## Crystals of three elements: a search on effective electron mass

This page tracks a search among 16 crystals of three elements. The goal is an effective electron mass of 0.37 mₑ, give or take 0.03 mₑ. Candidates are calculated one by one with PBE in Quantum ESPRESSO. Before these calculations, all structures had been relaxed with LDA.

Earlier calculations give the minimum direct gap of each candidate. The table below lists them.

| candidate | minimum direct gap (eV) |
|---|---|
| InAlN2 (P3m1) | 1.04 |
| ZrHf3O8 (C2/m) | 3.96 |
| YAl3O6 (R3) | 5.31 |
| ScAlN2 (R-3m) | 1.51 |
| Al3InN4 (Pm-3m) | 3.47 |
| TiRuO3 (R3c) | 0.32 |
| ScAlO3 (R-3) | 4.72 |
| ScInN2 (P3m1) | 1.58 |
| Ga2AsP (P3m1) | 1.17 |
| SiGeO4 (C2) | 4.57 |
| Sc2ZnO4 (spinel) | 3.16 |
| Si5PbN8 (Pm) | 1.79 |
| Ga5As3P2 (I-4m2) | 1.17 |
| Ca4P2O (I4/mmm) | 1.41 |
| Li5AuCl6 (C2/m) | 3.11 |
| MgGeN2 (R3m) | 0.49 |

Earlier results for crystals of three elements show a trend. Those with a larger minimum direct gap mostly have a larger effective electron mass. We use this to guide the choice.

First up is Ga2AsP, with an effective electron mass of 0.16 mₑ. The value falls short. Si5PbN8 has a larger minimum direct gap, namely 1.79 eV. We calculate it and get 0.57 mₑ. A straight line through the last two points hits the target near a minimum direct gap of 1.49 eV. The best remaining match is ScAlN2, at 1.51 eV. Its result is 0.34 mₑ. This is the crystal the search was after. It took three runs to find it.